The task is to find the biaxial strain in the (001) plane at which KMgSb (P4/nmm) has a volume per atom of 28.1 Å³, within 0.1 Å³. Each trial is an LDA calculation in SIESTA. Only the settings -4.5, -3, -1.5 and 0 % can be computed. Intermediate values are not available.

The first run, at -3 %, gives 28.7 Å³. Our value is too high at this stage. Since stretching a crystal usually gives it more volume, the next setting to try is -4.5 %, and it gives 28.1 Å³. The value is now close enough to 28.1 Å³, and no further runs are needed.